The aim is to find the pressure that brings the lattice parameter c of Mg3Cu2Cl2O4 (I4/mmm) to 18.58 Å, to within 0.10 Å. Calculations use PET-OMAD-S in UPET. Any run has to use one of 0, 3, 6 and 12 GPa.

First, at 0 GPa: 21.29 Å. The value so far is too high. Since pressure usually shortens the lattice parameters, the next run uses 3 GPa, which gives 18.84 Å. Still short of the target, though in the right direction, we continue to 6 GPa and get 18.53 Å. This lies within the tolerance of the target, so the search ends after three runs. By interpolation, the setting for exactly 18.58 Å is about 5.52 GPa.

Each of the runs just described is listed below, in the order in which it was made.

| pressure (GPa) | c (Å) |
|---|---|
| 0 | 21.29 |
| 3 | 18.84 |
| 6 | 18.53 |